Which of these 8 crystals that contain tin comes to a band gap of 2.562 eV within 0.100 eV? Candidates are taken one at a time, with PBEsol calculations in CP2K 2026.2. Before these calculations, all structures were relaxed with r2SCAN.

The mean atomic mass is available for all the candidates, as follows.

| candidate | structure | mean atomic mass (u) |
|---|---|---|
| Si2GeSnO8 | Immm | 31 |
| Cu3Sn | P6_3/mmc | 77 |
| Cu2SnS3 | Imm2 | 57 |
| Ti2SnPbO6 | P4/mmm | 52 |
| Hf3SnO8 | Immm | 65 |
| Sr2TiSnO6 | I4/m | 44 |
| SiGeSn2O8 | I-4 | 39 |
| Pd3Sn4 | C2/m | 113 |

Among crystals that contain tin, a higher mean atomic mass has mostly gone with a smaller band gap in earlier results. The search uses this as a guide. We begin with SiGeSn2O8. Its band gap is calculated as 1.645 eV. That is too low, so a crystal with a lower mean atomic mass is next: Si2GeSnO8, whose mean atomic mass is 31 u. It gives 2.510 eV. This crystal meets the target of 2.562 eV, so no further candidates need checking.